Which of 16 crystals of space group R-3m that contain molybdenum has a Fermi velocity of 5.478 ×10⁵ m/s, within 0.100 ×10⁵ m/s? I worked through them one at a time with PBEsol calculations in GPAW.

The mean atomic mass is already known for every candidate, as listed below.

```
candidate	mean atomic mass (u)
ZrMoN2	54
RuMoN2	56
NbMo	94
AlMo3	79
TaMoC2	75
NbMo3	95
CrMoC2	43
NbMoN2	54
CoMo	77
TaMo3	117
W3Mo	162
AlMoN2	38
LiMoC2	32
TiMoC2	42
TiMo3	84
TaMo	138
```

In earlier results for crystals of space group R-3m that contain molybdenum, the ones with a higher mean atomic mass mostly had a higher Fermi velocity, which is what I used here.

The first run, on CoMo, gives 4.279 ×10⁵ m/s.

The value is too low, so TaMo3 is tried next for its higher mean atomic mass of 117 u. It gives 7.450 ×10⁵ m/s.

A straight line through the last two results puts the target at a mean atomic mass of about 92 u. Of the candidates left, NbMo comes nearest with 94 u, and it gives 5.851 ×10⁵ m/s.

A linear estimate from the last two results gives a mean atomic mass of roughly 89 u, so I went with TiMo3 (84 u), the closest left, and got 5.417 ×10⁵ m/s.

That matches 5.478 ×10⁵ m/s, so this is the crystal I was after, found in four runs.